Finding the biaxial strain in its plane at which InSbTe3 (single layer) reaches a target mean nearest-neighbour distance

Using VASP 6.6.1 with PBEsol, runs at several settings were made to find the biaxial strain in its plane at which the mean nearest-neighbour distance of InSbTe3 (single layer) is 2.959 Å, within 0.002 Å. Only the settings -2, -1, 0, +1 and +2 % were available for the runs.

A first run was made at -2 % and gave 2.942 Å. It is known that stretching a crystal usually moves its atoms apart. As the current value was too low, this pointed towards 0 %, and that run returned 2.960 Å. That is within the tolerance, so this run concluded the search. From interpolation between the runs, the setting that gives exactly 2.959 Å is about -0.11 %.